**Finding the biaxial strain in the (0001) plane at which SiC (R3m) reaches a target density**

Using MACE with MACE-MPA-0, the search determines the biaxial strain in the (0001) plane at which the density of SiC (R3m) equals 2.985 g/cm³, within a tolerance of 0.010 g/cm³. The available settings are 0, +1.2, +2.4 and +3.6 %, and runs at any other setting are not possible.

The first run, at 0 %, gives 3.152 g/cm³. The value obtained so far is too high. Because stretching a crystal usually lowers its density, the search moves to +1.2 %, which gives 3.087 g/cm³. Following a straight line through the previous two runs, the target should lie near +3.1 %. The nearest setting that can be used is +3.6 %, and it yields 2.960 g/cm³. The results at +1.2 % and +3.6 % lie on opposite sides of the target. The run at +2.4 %, placed between them, returns 3.023 g/cm³. Because the results for the neighbouring settings +2.4 % and +3.6 % bracket the target of 2.985 g/cm³ without either lying within the tolerance, no setting is selected. The nearer one is +3.6 %, which gives 2.960 g/cm³. A straight line through both results meets the target at approximately +3.1 %.